To find which of 11 crystals of three elements has a minimum direct gap of 3.40 eV, within 0.10 eV, we run PBE+D4 calculations in CP2K 2026.2 on one candidate at a time. The structures used here come from an earlier relaxation with PBEsol, a different method. Each candidate's mean atomic mass is already available:

| candidate | mean atomic mass (u) |
|---|---|
| GaAl3N4 (P3m1) | 25.8 |
| CsCuBr3 (C222_1) | 87.2 |
| GaBP2 (P3m1) | 35.6 |
| CaSb2O6 (P-31m) | 42.2 |
| BaGa2As2 (P2_1/c) | 85.3 |
| ZnGa2S4 (I-4) | 47.6 |
| ZnCdSe2 (R3m) | 83.9 |
| LiAg7O4 (C2/m) | 68.8 |
| ZnGa2Se4 (I-4) | 74.4 |
| GaB2As3 (Cmc2_1) | 52.7 |
| AlGa2N3 (P6_3mc) | 34.7 |

Among crystals of three elements, a higher mean atomic mass mostly goes with a smaller minimum direct gap, according to earlier results. This helps us choose.

First comes LiAg7O4: 0.47 eV. Too low. We pick a crystal with a lower mean atomic mass, GaAl3N4 (25.8 u), and get 3.44 eV. That is close enough to the target of 3.40 eV, so this crystal is the answer.